### Screening crystals that contain tantalum for a specified formation energy

This record addresses the following question: which of 10 crystals that contain tantalum has a formation energy of -2.53 eV/atom, within 0.08 eV/atom? The formation energy is calculated for one candidate at a time with MACE-MPA-0+D3(BJ) in MACE 0.3.16.

Earlier calculations give the following values of volume per atom for the candidates.

```
candidate           volume per atom (Å³)
TaNbAl2O8 (Cm)                      12.1
Ta2InBiSe8 (P2)                     24.7
TaNbN2 (Imm2)                       10.7
ScTaPb2O6 (Pmm2)                    13.9
Na2TaNbO6 (P4/mmm)                  12.6
ScTaO4 (P2/c)                       11.8
Ba2TaBiO6 (C2/m)                    16.0
KTaO3 (R3m)                         12.9
Sr2TaGaN4 (P4mm)                    15.0
TaNbAl2O8 (P2)                      10.2
```

In earlier results for crystals that contain tantalum, the formation energy was mostly higher when the volume per atom was larger. This tendency is used to select among the candidates.

Calculated first, Sr2TaGaN4 has a formation energy of -1.04 eV/atom. To bring the result down, a crystal with a smaller volume per atom is chosen, namely TaNbAl2O8 (P2) at 10.2 Å³, and it yields -3.04 eV/atom. A straight line through the last two results puts the target at a volume per atom of about 11.4 Å³. Of the remaining candidates, ScTaO4 comes nearest (11.8 Å³) and gives -3.41 eV/atom. Contrary to the tendency assumed, ScTaO4 gives a result further from the target. Other factors besides the volume per atom evidently play a part. Since the result is below target, ScTaPb2O6 is chosen for its larger volume per atom of 13.9 Å³. It gives -2.56 eV/atom. The search therefore ends with this crystal, having required four runs in total.